Volume per atom of ScAlO3 (R3c) as a function of biaxial strain in the (0001) plane

This section determines the biaxial strain in the (0001) plane for which the volume per atom of ScAlO3 (R3c) is 10.184 Å³ within 0.020 Å³. All runs use PBE in VASP. Runs are available at 0, +1, +2 and +3 % and at no intermediate or further settings.

The run at 0 % is the first and gives 10.050 Å³. It is known that stretching a crystal usually gives it more volume. With the current value too low, this points to +2 % as the next setting. The run gave 10.310 Å³. From the last two runs, a linear estimate gives roughly +1.0 %. The next run is therefore at +1 %, the nearest possible setting, and gives 10.179 Å³. Since this is close enough to 10.184 Å³, the search is complete.

The table below lists all runs described above in the order in which they were carried out.

| strain (%) | volume per atom (Å³) |
|---|---|
| 0 | 10.050 |
| 2 | 10.310 |
| 1 | 10.179 |